Goal: find the biaxial strain in the (0001) plane at which Ti2SiC (R-3m) has a mean nearest-neighbour distance of 2.2741 Å, give or take 0.0010 Å. Method: SevenNet-l3i5 in SevenNet 0.13.0. The runs are limited to the following settings: -1.6, -0.8, 0, +0.8 and +1.6 %.

Run 1 at 0 % comes out at 2.2623 Å. Stretching a crystal usually moves its atoms apart. Given that the value is too low, +0.8 % is the sensible next setting, and it gives 2.2684 Å. The last two runs, joined by a straight line, hit the target at roughly +1.55 %. +1.6 % is the nearest setting I can use, and it gives 2.2744 Å. Close enough to the target of 2.2741 Å. Done after three runs.